For InBN2 (P-4m2), we look for the biaxial strain in the (001) plane that brings the volume per atom to 9.652 Å³, allowing a deviation of 0.020 Å³, and we do so by running PBEsol calculations in VASP 6.6.1. The only settings at which we can run the calculation are -3, -2, -1 and 0 %.

At 0 %, the first calculation gives a value of 9.911 Å³. We know that stretching a crystal usually gives it more volume. With the current value too high, this points us toward −2 %, and the run there gives 9.653 Å³. Since this is within the tolerance of the target, the search ends at this point.